Search among crystals of space group P31m for a given band gap

This search covers 10 crystals of space group P31m, and the aim is a band gap of 0.46 eV within 0.09 eV. Candidates are calculated one by one with LDA in GPAW. The table below lists the volume per atom for each candidate, taken from earlier calculations.

```
candidate      volume per atom (Å³)
Al5GaP2N4                      13.2
Hf3Ti2SiC6                     12.8
Hf3TiSi2C6                     12.7
Ge5SnC6                        12.3
PtBi2                          24.8
Si5GeC6                        10.4
AlGa5N6                        11.3
Cd2Hg3PbSe3S3                  27.2
Al5GaAs2N4                     13.7
Al5BP6                         18.4
```

The choice draws on earlier results for crystals of space group P31m: those with a larger volume per atom mostly show a smaller band gap.

1. Starting with Al5GaAs2N4, the calculation gives 0.27 eV.
2. The value lies below the target, so the search turns to a smaller volume per atom and takes Hf3TiSi2C6, at 12.7 Å³. This gives 0.52 eV.

This crystal is the one the search was looking for, found after two runs.